**Volume per atom among crystals of space group C2/m**

Goal: a volume per atom of 10.8 Å³, within 0.6 Å³. Candidates: 14 crystals of space group C2/m. Method: PBEsol in VASP, one candidate per run. The table below gives the known mean atomic mass of each candidate.

```
candidate   mean atomic mass (u)
La2AlCu3O6                  49.3
Ca2HfPtO6                   55.0
Li3NbCu4O8                  31.0
HfTi4N5                     44.0
Ge4Te2SeS                   82.1
NaCu3S2                     46.3
In2Ni3Sn2                   91.9
K2WO4                       46.6
LiCuAgTe2                   86.7
Hf4Ti3N7                    68.3
Sn7Se5S2                    92.1
Hf2Ta3O10                   70.7
NaLiW2O4                    57.7
LiBiO3                      52.8
```

Earlier results for crystals of space group C2/m help here. In these, the volume per atom is mostly larger when the mean atomic mass is higher.

In2Ni3Sn2 is calculated first. Its volume per atom is 17.5 Å³. That is too high. So a crystal with a lower mean atomic mass is next: Hf4Ti3N7, with 68.3 u. It gives 10.6 Å³. This crystal fits. The search stops here.